The question was which of 11 crystals that contain titanium has a density of 5.32 g/cm³, within 0.20 g/cm³. The density had to be calculated with PBEsol in VASP 6.6.1 for one candidate at a time. For all candidates the mean atomic mass was already available, as follows:

| candidate | mean atomic mass (u) |
|---|---|
| TiTa (Cmmm) | 114.41 |
| TiH2 (I4/mmm) | 16.63 |
| TiTe (rock salt) | 87.73 |
| TiRh (CsCl type) | 75.39 |
| Ti3Sn (Cmcm) | 65.58 |
| BaTiO3 (Amm2) | 46.64 |
| TiB (NiAs type) | 29.34 |
| TiPd (Pmma) | 77.14 |
| TiB3 (Cu3Au type) | 20.07 |
| TiGeSb (P4/nmm) | 80.75 |
| TiO2 (P2_1/m) | 26.62 |

To choose the next candidate, I relied on earlier results for crystals that contain titanium: those with a higher mean atomic mass mostly show a higher density. The first candidate was TiGeSb, for which the density came out as 7.30 g/cm³. To bring the value down, the next crystal needed a lower mean atomic mass. I took BaTiO3, with 46.64 u, and the result was 6.04 g/cm³. A linear estimate from the last two results gives a mean atomic mass of about 27.15 u. The closest remaining candidate is TiO2, with 26.62 u, which gave 3.91 g/cm³. The last two results, taken on a straight line, point to a mean atomic mass of about 39.87 u. With 29.34 u, TiB comes nearest of the remaining candidates, and its result was 4.09 g/cm³. I regret that the search ended without finding a crystal that meets the requirement. By the rule that guided it and by the results obtained, the mean atomic mass of the wanted crystal should fall between 29.34 u and 46.64 u. No untried candidate lies in that interval. Of all the crystals computed, BaTiO3 came closest, with 6.04 g/cm³.